The strain along [11-20] under uniaxial stress is sought at which LiTiSnBiO6 (R3) has a volume per atom of 12.019 Å³, within 0.010 Å³, using calculations with r2SCAN in the unnamed plane-wave code. Runs could be performed at 0, +0.75, +1.5 and +2.25 % and at no other settings.

The first run, at 0 %, gives 11.950 Å³. The result is too low, and because stretching a crystal usually gives it more volume, the search moves to +0.75 %, where the value is 12.013 Å³. This falls within the tolerance, which concludes the search.